Crystals that contain mercury: crystal with a given mean nearest-neighbour distance

We seek, among 12 crystals that contain mercury, one whose mean nearest-neighbour distance is 2.01 Å within 0.04 Å, calculating the mean nearest-neighbour distance of one candidate at a time with PBEsol in VASP. Candidates and their known mean atomic mass:

| candidate | structure | mean atomic mass (u) |
|---|---|---|
| MgZn2HgO4 | Cm | 52 |
| HgPbTe2 | R-3m | 166 |
| Ga2HgTe4 | I-4 | 121 |
| Cd5HgS6 | P-3m1 | 80 |
| MgHgSe2 | R-3m | 96 |
| HgPtO2 | P2_1/c | 107 |
| Mg2Cd2HgTe5 | R3m | 111 |
| GaHgSn2O6 | R3 | 60 |
| BaSr3Hg2Bi4 | Cm | 164 |
| Cd2HgS3 | I-4m2 | 87 |
| HgAl2Se4 | I-4 | 81 |
| Be7HgTe8 | Pm | 80 |

Among crystals that contain mercury, a higher mean atomic mass has mostly gone with a larger mean nearest-neighbour distance in earlier results. The choice of candidate follows this trend.

The first candidate is Ga2HgTe4. Its mean nearest-neighbour distance: 2.66 Å.

Too high, so a crystal with a lower mean atomic mass is next: GaHgSn2O6, with mean atomic mass 60 u. It gives 2.07 Å.

A straight line through the last two results puts the target at a mean atomic mass of about 54 u. Nearest among those left: MgZn2HgO4 (52 u), which gives 2.00 Å.

This meets the target of 2.01 Å, so the search ends with this crystal.